The aim is to establish, by PET-OMat-S calculations in UPET, the biaxial strain in the (001) plane at which the density of LaB6 (Pm-3m) equals 4.868 g/cm³ to within 0.010 g/cm³. For this study, calculations are possible at -2.4, -1.6, -0.8 and 0 % and at no other setting.

We began at 0 %, which gives 4.717 g/cm³.

The value so far is too low. Since stretching a crystal usually lowers its density, the next setting is -1.6 %, on the side this indicates. It gives 4.864 g/cm³.

The result is within tolerance of the target of 4.868 g/cm³, and the search closes here.